Matching a target density of states near the Fermi level within crystals that contain molybdenum

Problem: from 15 crystals that contain molybdenum, find a crystal with a density of states near the Fermi level of 0.641 states/eV per atom (tolerance 0.020 states/eV per atom). The density of states near the Fermi level is computed with r2SCAN in the unnamed code for one candidate at a time. The crystal structures were relaxed beforehand with PBEsol. The following table gives the known mean atomic mass of every candidate.

```
candidate   structure  mean atomic mass (u)
WMoN            I-4m2                  97.9
CrW2MoN4           Cm                  71.5
RhMo             R-3m                  99.4
Fe2MoB4          Immm                  35.8
CoNiCuMo        I-4m2                  69.3
CrMo3N4         P-3m1                  49.5
ErNbMo2          P2/m                 113.0
Ta2WMoN4           Cm                  87.2
TaWMoP3          P3m1                  92.3
AlMo2Si2N5        R3m                  34.5
CuMo             R-3m                  79.7
Cd2MoSiO6       Fm-3m                  44.5
FeMoSi2          P2_1                  52.0
Cr3MoAs4         P2/m                  69.0
MoGeC2           P3m1                  48.2
```

Among crystals that contain molybdenum, earlier results show a common trend: the higher the mean atomic mass, the higher the density of states near the Fermi level, in most cases. This trend directs the search. The calculation for RhMo, the first candidate, gives a density of states near the Fermi level of 0.848 states/eV per atom. Since the value exceeds the target, we turn to a crystal with a lower mean atomic mass, CrW2MoN4 (71.5 u). Its result is 0.441 states/eV per atom. From a linear estimate, the target corresponds to a mean atomic mass of roughly 85.2 u. We therefore calculate Ta2WMoN4, whose mean atomic mass of 87.2 u is nearest to this, and obtain 0.653 states/eV per atom. The search ends here after three runs: this crystal meets the target.